### Which biaxial strain in the (0001) plane gives Zn3TeS2 (P3m1) the wanted density

This exercise finds the biaxial strain in the (0001) plane giving Zn3TeS2 (P3m1) a density of 5.247 g/cm³, within 0.010 g/cm³. All runs are LDA calculations in GPAW. Only the settings -2, -1, 0, +1 and +2 % are available for runs.

At 0 %, the first calculation yields 5.102 g/cm³.

The value so far is too low. Since stretching a crystal usually lowers its density, the next run uses -2 %. It gives 5.245 g/cm³. The result lies within the tolerance, and the target of 5.247 g/cm³ is met after two runs.